Solution: tuning the phonon-limited resistivity at 300 K of YPt3 (Cu3Au type) through the biaxial strain in the (001) plane

Question: for which biaxial strain in the (001) plane is the phonon-limited resistivity at 300 K of YPt3 (Cu3Au type) equal to 15.75 μΩ cm, within 0.09 μΩ cm? I settle it with calculations at the PBEsol level in the unnamed plane-wave code. I can only carry out calculations at -1, 0, +1 and +2 % and at no other setting.

I start at 0 %, which gives 14.16 μΩ cm. This is too low, and one run does not tell me which way to go, so I try +2 %. It gives 15.80 μΩ cm. This satisfies the tolerance, so no further run is needed.